Among 14 films with (0001) faces, one is sought whose ionisation energy lies within 0.200 eV of 8.381 eV. Each candidate is calculated in turn with PBEsol in Quantum ESPRESSO 7.5. The candidates and their mean nearest-neighbour distance, as obtained in earlier calculations, are set out below.

```
candidate         crystal structure                    film  mean nearest-neighbour distance (Å)
Al2O3(0001)                    R-3c                   6.5 Å                                1.784
CaSnO3(0001)                    R-3                   5.1 Å                                2.099
ScInO3(0001)                    R-3                   4.8 Å                                2.005
Si15As2N18(0001)                  –  7 Å, As at the surface                                1.789
ZnSnO3(0001)                    R-3                  18.7 Å                                2.003
Zr2HfS6(0001)                 P-3m1                   8.7 Å                                2.542
Li2MnO2(0001)                 P-3m1                  15.7 Å                                1.994
Al3GaO6(0001)                     –  9 Å, Ga at the surface                                1.821
Na3Bi(0001)                P6_3/mmc                   9.6 Å                                3.143
SiO2(0001)                        –   9 Å, O at the surface                                1.593
LaCl3(0001)                  P6_3/m                  10.8 Å                                2.817
Sr3AlN3(0001)                P6_3/m                  13.3 Å                                2.148
KMo3Te3(0001)                P6_3/m                   9.1 Å                                2.785
GeO2(0001)                   P3_221                   7.6 Å                                1.759
```

Within films with (0001) faces, the mean nearest-neighbour distance and the ionisation energy have so far tended to move in opposite directions, those with a larger mean nearest-neighbour distance mostly having a lower ionisation energy. This informs the selection.

The calculation of KMo3Te3(0001), as first candidate, yields 4.406 eV.

This is too low, so a crystal with a smaller mean nearest-neighbour distance is taken next: Al3GaO6(0001), with 1.821 Å. It gives 6.369 eV.

Since the value lies below the target, SiO2(0001) is chosen for its smaller mean nearest-neighbour distance of 1.593 Å. Its result is 8.373 eV.

The crystal sought has thus been found, and the search is complete.